# Finding the biaxial strain in the (0001) plane at which Ge3Sn3N8 (P-6) reaches a target band gap

The question: at which biaxial strain in the (0001) plane does the band gap of Ge3Sn3N8 (P-6) reach 0.94 eV, within 0.01 eV? We answer it with PBE+D3(BJ) calculations in CP2K. The crystal structures were relaxed beforehand with PBEsol. The setting is limited to a fixed set. It can take -3, -2, -1 and 0 %, and nothing in between.

First run: -2 %. Result: 1.08 eV. The result lies above the target. To see which way to move, we run at -3 %. The value there is 1.11 eV.

That step went the wrong way. A run on the other side, at -1 %, gives 1.02 eV. From the last two runs, a linear estimate gives about +0.8 %. The closest setting we can use is 0 %. This gives 0.94 eV. That is close enough to 0.94 eV. We stop here.